The search covers 8 crystals of space group I4_1/amd, with a target elastic constant C44 of 51 GPa and a tolerance of 1 GPa. Calculations are made with r2SCAN in VASP 6.6.1, one candidate at a time.

Earlier calculations give the following values of volume per atom for the candidates.

```
candidate  volume per atom (Å³)
ThSiO4                   13.486
ZrSiSe4                  24.992
ZrSiS4                   21.237
ThGeO4                   14.414
Si                       15.209
Sn                       27.499
ZrSiO4                   10.960
TiO2                     11.470
```

For crystals of space group I4_1/amd, earlier calculations indicate that the elastic constant C44 is mostly lower where the volume per atom is larger. Candidates are selected with this in mind. The search starts with ThSiO4, for which 64 GPa is obtained. This is too high, so a crystal with a larger volume per atom is taken next: ThGeO4, with 14.414 Å³. It gives 53 GPa. The result is too high. Si, whose volume per atom is larger at 15.209 Å³, follows and gives 67 GPa. The value for Si departs from the target despite the rule of thumb, indicating that the volume per atom is not decisive by itself. The search proceeds. Since the value is too high, ZrSiS4 is calculated next for its larger volume per atom of 21.237 Å³. The result is 51 GPa. This matches 51 GPa within the tolerance, so the search is concluded with this crystal.